Using CP2K with PBE+D3(BJ), we search for the biaxial strain in the (0001) plane at which CdCl2 (R-3m) has a density of 4.110 g/cm³, to within 0.007 g/cm³. Runs can be done at -1.2, 0, +1.2 and +2.4 %, but not at any setting in between or beyond.

The search begins at +1.2 %, with a result of 4.008 g/cm³.

The value we have is too low, and we know that stretching a crystal usually lowers its density. That points us to 0 %. This run gives 4.055 g/cm³.

From a straight line through the two latest results, the target should be reached at about -1.4 %. Running at -1.2 %, the nearest option, gives 4.106 g/cm³.

That falls close enough to 4.110 g/cm³, and the search is done.

Here is the full list of runs, kept in the order in which we made them.

```
strain (%)  density (g/cm³)
1.2                   4.008
0                     4.055
-1.2                  4.106
```